This section looks for a density of 7.6 g/cm³, within 0.3 g/cm³, among 12 crystals of space group Pmm2. We compute the density of each candidate separately, with PBEsol in VASP.

Each candidate is listed below with its known mean atomic mass.

| candidate | mean atomic mass (u) |
|---|---|
| TiCrN2 | 31.97 |
| MnFeCoPt | 91.20 |
| Co2Ni2As3P | 61.37 |
| Zn2BeHgTe4 | 106.35 |
| Cu3TeSe | 79.44 |
| Al4NiCu2Rh | 49.58 |
| NiIrRu2 | 113.26 |
| Ni6Ag2BiSb | 89.86 |
| BSi2N | 20.25 |
| Al4SbAs2N | 49.19 |
| ZrV2MoSi4 | 50.17 |
| AlIn3N4 | 53.43 |

The choice follows a trend seen in earlier results for crystals of space group Pmm2. Those with a higher mean atomic mass mostly have a higher density.

1. We start with TiCrN2. The calculated density is 6.2 g/cm³.
2. Too low. The next candidate should have a higher mean atomic mass. Al4SbAs2N, at 49.19 u, gives 4.1 g/cm³.
3. This result goes the wrong way. By the rule of thumb, Al4SbAs2N should have come closer. Clearly the mean atomic mass is not the only factor. The search continues. Since the result is too low, Cu3TeSe comes next. Its mean atomic mass of 79.44 u is higher. The calculation gives 7.6 g/cm³.

This crystal meets the target of 7.6 g/cm³. No more candidates need testing.